The question here is which of 8 crystals of space group Cmmm that contain oxygen has a minimum direct gap of 0.983 eV, within 0.040 eV, with the minimum direct gap calculated for one candidate at a time at the PBE level in CP2K 2026.2.

The formation energy of each candidate is known from earlier calculations and is listed in the following table.

```
candidate   formation energy (eV/atom)
InPO4                          -1.3976
ZrTeO4                         -1.9868
HfTiGe2O8                      -2.3655
Ca3Zr2HfO9                     -3.2093
HfTeO4                         -2.0769
TiTeO4                         -1.7595
Pb2Br2O                        -0.9087
TiGe3O8                        -1.8498
```

For crystals of space group Cmmm that contain oxygen, earlier results show that the formation energy and the minimum direct gap mostly move in opposite directions, with a higher formation energy usually coinciding with a smaller minimum direct gap, and the search made use of this. The search starts with InPO4, for which the calculation gives 0.472 eV. As the result falls short of the target, the search turns to a crystal with a lower formation energy, namely TiGe3O8 (-1.8498 eV/atom), and obtains 1.737 eV. The linear estimate points to a formation energy of about -1.5803 eV/atom, and among the crystals still available TiTeO4, at -1.7595 eV/atom, lies closest. It gives 1.011 eV. This crystal is therefore the one that was sought, and the search ended there.